## Searching crystals of space group P-3m1 for a chosen formation energy

The goal is a crystal with a formation energy of -0.7453 eV/atom, within 0.0700 eV/atom, from a pool of 13 crystals of space group P-3m1. Calculations with r2SCAN+rVV10, run in VASP, check the candidates one by one. Earlier calculations supply one number per candidate, the volume per atom:

\begin{tabular}{lr}
\hline
candidate & volume per atom (Å³) \\
\hline
SnTeSe & 29.01 \\
Al2Ge2O5 & 10.84 \\
Lu2Ge2O5 & 13.94 \\
NiH2O2 & 7.44 \\
Pb3Te2Se & 32.45 \\
GeBi4Te7 & 33.57 \\
Ta2ZnS4 & 17.32 \\
Zr2P2S & 19.34 \\
ZrMoN2 & 11.04 \\
Ti3SnS8 & 20.29 \\
TaSnSe2S2 & 22.63 \\
GeSb4Te6S & 30.56 \\
Ga2Sn2Te5 & 29.15 \\
\hline
\end{tabular}

Within crystals of space group P-3m1, earlier results link a larger volume per atom to a higher formation energy in most cases. That link steers the choice.

Calculated first, ZrMoN2 yields a formation energy of -1.0578 eV/atom.

The result lies below the target. We move to a crystal with a larger volume per atom, Lu2Ge2O5 (13.94 Å³), and get -2.2884 eV/atom.

The result for Lu2Ge2O5 moved away from the target, against the rule of thumb, so volume per atom is not all that counts. The search continues. Since the result is too low, the search turns to GeBi4Te7, whose volume per atom is larger at 33.57 Å³. Its result is -0.2241 eV/atom.

If the last two results are joined by a straight line, the target falls at a volume per atom of roughly 28.61 Å³. Of the remaining crystals, SnTeSe (29.01 Å³) is nearest, and it yields -0.1274 eV/atom.

With SnTeSe, the result drifts away from the target instead of toward it, so factors besides volume per atom play a part. The search moves on. Since the result is too high, the search turns to Ti3SnS8, whose volume per atom is smaller at 20.29 Å³. Its result is -1.2720 eV/atom.

A straight-line estimate from the last two runs calls for a volume per atom of around 24.30 Å³. Next comes TaSnSe2S2, the nearest remaining candidate at 22.63 Å³, which gives -0.7303 eV/atom.

The value lies within the tolerance, which makes this crystal the answer to the search.